The elastic constant C12 of 12 crystals of four elements is calculated one by one with LDA in VASP 6.6.1 until one comes within 4.00 GPa of 35.33 GPa. The following table lists the volume per atom of each candidate, taken from earlier calculations.

| candidate | structure | volume per atom (Å³) |
|---|---|---|
| MnCoAgSn | F-43m | 14.5 |
| In5SbAs2P2 | I-4m2 | 27.5 |
| YScInN3 | P3m1 | 12.4 |
| BaHf2PbO6 | P4/mmm | 13.8 |
| Pb3TeSeS | P3m1 | 28.3 |
| CdHgTeSe | P3m1 | 30.6 |
| K2TaNbSe6 | P4/mmm | 25.2 |
| RbKIBr | R3m | 38.4 |
| CsKHI | P4mm | 39.2 |
| AlGaIn2Sb4 | P-4m2 | 30.9 |
| ZnCdSeS | R3m | 22.8 |
| CaMgFeH6 | F-43m | 7.9 |

Since earlier results for crystals of four elements show that those with a larger volume per atom mostly have a lower elastic constant C12, the volume per atom of each candidate offered a guide to where its elastic constant C12 would lie. ZnCdSeS is calculated first. Its elastic constant C12 is 52.24 GPa. The result lies above the target. The next candidate therefore has a larger volume per atom: K2TaNbSe6, at 25.2 Å³, which gives 39.31 GPa. This matches the target of 35.33 GPa, so the search stops with this crystal.